**Setting the volume per atom of Ga5InAs5P (Cm) by biaxial strain in the (010) plane**

The task is to determine the biaxial strain in the (010) plane that brings the volume per atom of Ga5InAs5P (Cm) to 23.43 Å³ within 0.07 Å³. All runs use MACE-MPA-0+D3(BJ) in MACE. Runs are available only at the following settings: -1.5, 0, +1.5 and +3 %.

The first run, at +3 %, gives 24.29 Å³. Value so far: too high. Known behaviour: stretching a crystal usually gives it more volume. Next setting: +1.5 %, result 23.83 Å³. The last two runs, joined by a straight line, give an estimate of about +0.2 %. The next run is at 0 %, the nearest setting available, and gives 23.40 Å³. The target of 23.43 Å³ is met within tolerance, and the search stops here.